The aim here is to find the biaxial strain in the (001) plane at which the density of Cr3Se4 (P-1) comes to 6.415 g/cm³, within 0.020 g/cm³. Each step is a PBEsol calculation run in the unnamed code. Since calculations could be done at -1.5, 0, +1.5 and +3 % only, the question must be answered among these values.

A first calculation at 0 % yields 6.303 g/cm³.

With the value too low, the relevant fact is that stretching a crystal usually lowers its density. Accordingly the next run uses -1.5 %, giving 6.414 g/cm³. This is within the tolerance, so the search ends here.